BaSn3 (P6_3/mmc): finding the share of Sn replaced by Ge that gives the wanted mean nearest-neighbour distance

This report tracks a search: we vary the share of Sn replaced by Ge for BaSn3 (P6_3/mmc) until its mean nearest-neighbour distance reaches 3.0964 Å within 0.0200 Å, calculating with PET-OMAD-S in UPET. At present the workflow accepts just the settings 0, 16.7, 66.7, 83.3 and 100 %.

Our first run uses 66.7 % and returns 2.9093 Å. Since the value is too low and one point gives no direction, we make a second run at 100 %. It yields 2.8305 Å. We moved the wrong way. A run on the other side, at 0 %, gives 3.1828 Å. A straight line through the last two runs reaches the target at about 25 %. The nearest available setting is 16.7 %, and it gives 3.0980 Å. The result matches 3.0964 Å within the tolerance, and the search stops after four runs.